A search for a set band gap across crystals of three elements

We calculate the band gap of 9 crystals of three elements one by one with revPBE in PySCF 2.15.1 until one lands within 0.10 eV of 1.21 eV. The structures are relaxed with r2SCAN first and then used as they are. The mean atomic mass is known beforehand for each candidate:

```json
[
  {"candidate": "LaScO3 (P3m1)", "mean atomic mass (u)": 46.37},
  {"candidate": "GeSnPb2 (P3m1)", "mean atomic mass (u)": 151.44},
  {"candidate": "Sn2TeSe (R-3m)", "mean atomic mass (u)": 111.00},
  {"candidate": "Ga3AsP2 (P3m1)", "mean atomic mass (u)": 57.67},
  {"candidate": "Ca3ZnO4 (Pm-3m)", "mean atomic mass (u)": 31.20},
  {"candidate": "TaSbC2 (P6_3mc)", "mean atomic mass (u)": 81.68},
  {"candidate": "PbZrO3 (cubic perovskite)", "mean atomic mass (u)": 69.28},
  {"candidate": "In3AsP2 (P3m1)", "mean atomic mass (u)": 80.22},
  {"candidate": "Au4PbBi (F-43m)", "mean atomic mass (u)": 200.68}
]
```

Earlier results show a trend within crystals of three elements. A higher mean atomic mass mostly comes with a smaller band gap, which points to the next candidate.

The search begins with Sn2TeSe. Its band gap comes out at 0.00 eV.

Too low. The next choice is Ga3AsP2, with a lower mean atomic mass of 57.67 u, and it returns 1.23 eV.

Ga3AsP2 returns 1.23 eV and meets the target, which closes the search after two runs.